### Finding the strain along [001] under uniaxial stress that gives TiAl3 (I4/mmm) a set Fermi velocity

LDA calculations in CP2K 2026.2 are used to find the strain along [001] under uniaxial stress at which TiAl3 (I4/mmm) has a Fermi velocity of 4.657 ×10⁵ m/s, to within 0.020 ×10⁵ m/s. Only the settings -0.8, 0, +0.8 and +1.6 % are open for runs.

Starting at +0.8 %, the result is 4.878 ×10⁵ m/s. Too high. One run does not show which way to go, so a second run is made at 0 %: 4.772 ×10⁵ m/s. Drawing a straight line through the last two results gives about −0.87 %. −0.8 % is the nearest setting and yields 4.660 ×10⁵ m/s. This meets the target within the tolerance, and no further runs are needed.